The task is to find the biaxial strain in the (0001) plane at which InP (wurtzite) has a mean nearest-neighbour distance of 2.5560 Å, to within 0.0020 Å. The calculations use WC in Quantum ESPRESSO. Calculations are available only at the following settings: -2, -1, 0, +1 and +2 %.

The first run, at 0 %, gives 2.5484 Å. Because stretching a crystal usually moves its atoms apart, a result that is too low tells us which side to search on. The next run uses +1 % and gives 2.5602 Å. Between 0 % and +1 %, two adjacent settings, the computed value passes 2.5560 Å, but neither result is within the tolerance. +1 % is the closer one, with 2.5602 Å. Interpolating linearly, the target would be reached at about +0.6 %.